For MoS2 (P6_3/mmc), the number of layers is to be found at which the band gap comes to 0.918 eV, with a tolerance of 0.030 eV. The runs are done with PBE+D3(BJ) in the unnamed code. Runs may be carried out at 1, 2, 3 and 4 layers, and at no other settings.

A starting run at 3 layers yields 0.998 eV.

The result is too high, and the direction cannot be told from a single run. At 4 layers, 0.912 eV is then found.

The result lies close enough to the target, and no further runs are needed. In total, two runs were made.